### Searching crystals of space group Pmm2 for a target density

Which of 9 crystals of space group Pmm2 has a density of 9.29 g/cm³, within 0.30 g/cm³? The density is calculated for one candidate at a time with PBEsol in VASP 6.6.1. The following table gives the mean atomic mass, already known, for each candidate.

| candidate | mean atomic mass (u) |
|---|---|
| TiAl3 | 32 |
| ZrSi3O8 | 25 |
| Pd4B | 87 |
| HfTaNO3 | 70 |
| Mg3ZnS4 | 33 |
| CsMg3 | 51 |
| Ba2AsP3 | 74 |
| AlGa3P4 | 45 |
| Hf3TiO8 | 59 |

Earlier results for crystals of space group Pmm2 show that those with a higher mean atomic mass mostly have a higher density. This guides the choice. The search starts with TiAl3, which yields 3.36 g/cm³. To raise the value, the next choice has a higher mean atomic mass: HfTaNO3, with 70 u, giving 10.91 g/cm³. A straight line through the two latest results reaches the target at a mean atomic mass near 62 u. Hf3TiO8 has the closest mean atomic mass of the remaining crystals, 59 u, and yields 9.33 g/cm³. With this result, the crystal fits the target of 9.29 g/cm³, and no further candidates are needed. The search took three runs.